A target volume per atom of 15.10 Å³ for WP2 (Cmc2_1), within 0.01 Å³, is approached by varying the biaxial strain in the (100) plane, with each run computed using CHGNet 0.3.0 in the chgnet package. Runs could be performed at -1, -0.5, 0, +0.5 and +1 % only.

At 0 %, a value of 15.06 Å³ is obtained.

Because stretching a crystal usually gives it more volume and the current value was too low, +1 % was chosen for the next run, giving 15.15 Å³.

The target is estimated at roughly +0.44 % by a straight line through the last two points. The calculation is performed at the nearest available setting, +0.5 %, giving 15.10 Å³.

With this value, the target of 15.10 Å³ is reached within the tolerance after three runs, and the search was stopped.